The aim of this part of the work was to locate the pressure for which the mean nearest-neighbour distance of GeSnTeS (P4/mmm) equals 2.8974 Å within a tolerance of 0.0020 Å. The calculations were carried out with r2SCAN+SOC in VASP 6.6.1. Since runs are possible only at 0, 1, 2 and 3 GPa, the answer is restricted to these values.

Starting at 3 GPa, we obtain 2.8822 Å. It is known that pressure usually brings the atoms closer together. As the current result was too low, this pointed to 2 GPa as the next setting, and the run there gave 2.8967 Å. This is close enough to the target of 2.8974 Å to fall within the tolerance, which ended the search.